**Ionisation energy across films with (100) faces and choice of a crystal with the wanted value**

Using VASP 6.6.1 with TPSS, the ionisation energy was computed candidate by candidate to find which of 13 films with (100) faces comes to 7.6 eV within 0.1 eV. Structural relaxation had been carried out separately with r2SCAN, prior to the calculations reported here. Earlier calculations provide the band gap of each candidate, as given in the table below.

```
candidate      crystal structure    film  band gap (eV)
LaLuO3(100)               P2_1/m  11.9 Å           3.49
AlGa2Sb3(100)               Imm2   4.3 Å           1.21
HfSnO4(100)               P2_1/m  11.3 Å           2.28
CdPb2S3(100)                Immm   8.0 Å           1.48
Mg2SeS(100)                 Pmmn   3.8 Å           2.27
RbO(100)                    Immm  10.4 Å           1.09
GaAlN2(100)               Pca2_1  13.6 Å           2.27
Sc5InN6(100)                C2/m   9.6 Å           0.67
Pb2SeS(100)               P4/nmm   4.3 Å           1.75
HfO2(100)                 rutile  12.0 Å           4.23
Cd2TeSe(100)              Pmn2_1   8.9 Å           1.57
Sn3TeSe2(100)               Immm   8.7 Å           0.51
ThSO(100)                 P4/nmm   3.9 Å           3.47
```

Since, for films with (100) faces, a larger band gap has mostly been found together with a higher ionisation energy, this trend served as a guide for the choice.

Calculation starts with Sc5InN6(100), which gives 3.3 eV. Below target. Next is HfO2(100), chosen for its larger band gap (4.23 eV), with the result 7.7 eV. Hence this crystal is the one being looked for, and no further candidates need to be examined.